Uniaxial stress of Al2Au (antifluorite) as a function of strain along [001] under uniaxial stress

Task: find the strain along [001] under uniaxial stress at which Al2Au (antifluorite) has a uniaxial stress of -0.17 GPa, give or take 0.02 GPa. Each run uses PET-OMat-S in UPET. Calculations can be run at -1.5, -0.75, +0.75 and +1.5 %, and at no other setting.

Run one, at +0.75 %, returns -0.11 GPa. The result lies above the target, and one run gives no direction. So we also run at -0.75 %, which gives 0.03 GPa.

From the last two runs, a linear estimate gives roughly +1.39 %. The closest setting we can use is +1.5 %. There the value is -0.22 GPa. The search ends without a match. Results for the neighbouring settings +0.75 % and +1.5 % bracket -0.17 GPa, but neither is close enough. We keep +1.5 %, which gives -0.22 GPa. A straight line between them meets the target near +1.16 %.